Target ionisation energy in films that contain zinc

The ionisation energy of 13 films that contain zinc is calculated one by one with LDA (VASP 6.6.1) until one reaches 5.74 eV within 0.08 eV. From earlier calculations, mean nearest-neighbour distance is already available for each candidate:

\begin{tabular}{lrrr}
\hline
candidate & crystal structure & film & mean nearest-neighbour distance (Å) \\
\hline
ScZnAlO4(11-20) & R3m & 6.4 Å & 1.8672 \\
ZnCd2Sn3O9(0001) & – & 15 Å, Zn at the surface & 2.0287 \\
ZnSnO3(001) & C2/m & 5.8 Å & 1.9167 \\
TiZnMoO6(010) & Cm & 7.3 Å & 1.7999 \\
Zn4SeS3(11-20) & P3m1 & 5.7 Å & 2.2609 \\
Mg2ZnO3(100) & P2\_1/m & 5.1 Å & 1.8717 \\
ZnSnP2(110) & I-42d & 3.9 Å & 2.3329 \\
MgZn2CdO4(11-20) & P3m1 & 6.5 Å & 1.9176 \\
ZnTe(11-20) & wurtzite & 4.2 Å & 2.5272 \\
HgZnTe2(11-20) & R3m & 8.8 Å & 2.6198 \\
Zn5TeS4(100) & I-4m2 & 7.7 Å & 2.2857 \\
Mg3ZnO4(11-20) & P3m1 & 4.8 Å & 1.8875 \\
MgZn4S5(11-20) & R3m & 7.6 Å & 2.2597 \\
\hline
\end{tabular}

For films that contain zinc, earlier results give a trend: where the mean nearest-neighbour distance is larger, the ionisation energy is mostly lower. The choice of candidates follows this.

First candidate: ScZnAlO4(11-20). Ionisation energy: 6.37 eV. Too high, so the search moves to a larger mean nearest-neighbour distance. ZnCd2Sn3O9(0001), with 2.0287 Å, gives 7.28 eV. Away from the target with ZnCd2Sn3O9(0001), contrary to what mean nearest-neighbour distance suggested. Continuing the search. With the value above the target, the search moved to ZnTe(11-20), a crystal with a larger mean nearest-neighbour distance (2.5272 Å), which gives 5.76 eV. That meets the target of 5.74 eV, so this crystal is the one looked for. Stopped after three runs.